Which of the 12 crystals of three elements reaches a volume per atom of 8.965 Å³, within 0.900 Å³? We answer this by calculating candidates one at a time with PBE+rVV10L in VASP. To guide the choice, the table gives the mean atomic mass of every candidate, which we already have.

```
candidate         structure  mean atomic mass (u)
RbVF3      cubic perovskite                  38.7
Sc2Ge2Se5             P-3m1                  70.0
Sc3GaC                Pm-3m                  43.3
HfSnSe4              P4/mmm                 102.2
AlGa2N3               P-3m1                  34.7
In2SbAs                 R3m                 106.6
W2MoSi6                Fmmm                  70.2
SiGeO4                F-43m                  27.5
Ge4SnPb3              P-43m                 128.9
Sn2SeS               P2_1/m                  87.1
W2SeS3                 P3m1                  90.5
MgH2O2                P-3m1                  11.7
```

Within crystals of three elements, earlier results link a higher mean atomic mass to a larger volume per atom in most cases. This relation shapes the choice of candidates. For the first candidate, Sc2Ge2Se5, the result is 23.720 Å³. That is too high, so the next candidate should have a lower mean atomic mass. We chose MgH2O2, whose mean atomic mass is 11.7 u, and it gives 8.085 Å³. This is within the tolerance, so this crystal is the one sought.